The question is which of 14 crystals of space group C2/m has a formation energy of −0.56 eV/atom, within 0.08 eV/atom. To answer it, the formation energy is calculated with PBEsol in VASP 6.6.1, one candidate after the other.

Below, the volume per atom of each candidate is given as found in earlier calculations.

| candidate | volume per atom (Å³) |
|---|---|
| V2TeSe | 18.0 |
| Zn3CdF8 | 12.5 |
| Al6WMo | 14.9 |
| ZnPb4Te5 | 31.1 |
| Ta5NbRu6 | 15.5 |
| CaZrMn4Si4 | 14.7 |
| TlCu7O4 | 14.2 |
| Ba4Co2P3Cl3 | 28.0 |
| HfTi2MoO8 | 11.1 |
| Sc5In2N7 | 11.6 |
| TiNbMo2 | 15.8 |
| LaSc6GaN8 | 11.9 |
| Hf5SnN6 | 12.0 |
| K3GaO3 | 17.6 |

Earlier results for crystals of space group C2/m show that those with a larger volume per atom mostly have a higher formation energy. This guides the choice of candidates. The search begins with V2TeSe. Its formation energy is −0.33 eV/atom. This is too high, so a crystal with a smaller volume per atom is tried next: TiNbMo2, whose volume per atom is 15.8 Å³. It gives −0.08 eV/atom. For TiNbMo2, the result moved away from the target. This shows that the volume per atom is not the whole story. The search goes on from here. To bring the value down, the search moves to a smaller volume per atom. With 12.5 Å³, Zn3CdF8 is chosen, and it gives −2.25 eV/atom. A linear estimate from the last two results places the target near a volume per atom of 15.1 Å³. The closest remaining candidate is Al6WMo (14.9 Å³), which yields −0.18 eV/atom. Next comes CaZrMn4Si4, whose volume per atom of 14.7 Å³ is closest to the linear estimate of 14.5 Å³. Its result is −0.54 eV/atom. With this result, the search has found its crystal after five runs.